**Pressure and the volume per atom of MoTe2 (Fm-3m)**

This section asks one question. What pressure gives MoTe2 (Fm-3m) a volume per atom of 23.25 Å³, within 0.07 Å³? Runs with PBEsol in the unnamed code settle it. The calculations can be done at -2, -1, 0, 0.3, 0.7, 1.5, 3, 5, 7.5 and 10 GPa only.

We start at 0 GPa. The result is 23.54 Å³.

The current result is too high. Because pressure lowers the volume per atom, the search turned to 1.5 GPa, which gave 23.20 Å³.

This is close enough to the target of 23.25 Å³. The search stops here.

Between the runs, the value should equal 23.25 Å³ at about 1.279 GPa.